Which share of P replaced by As yields a mean nearest-neighbour distance of 2.588 Å (within 0.004 Å) for TaNbP2 (Cm)? We answer with r2SCAN calculations in VASP. Only 0, 16.7, 50, 83.3 and 100 % are available as settings for the runs.

We start at 100 % and obtain 2.617 Å. We start at the end of the available settings, and the value comes out too high. The remaining settings all lie on one side, so we take 50 % next and find 2.557 Å.

Through the last two results, a straight line hits the target near 76 %. At 83.3 %, the nearest setting we can use, we get 2.588 Å. That is close enough to the target 2.588 Å, and the search ends. It takes three runs in total.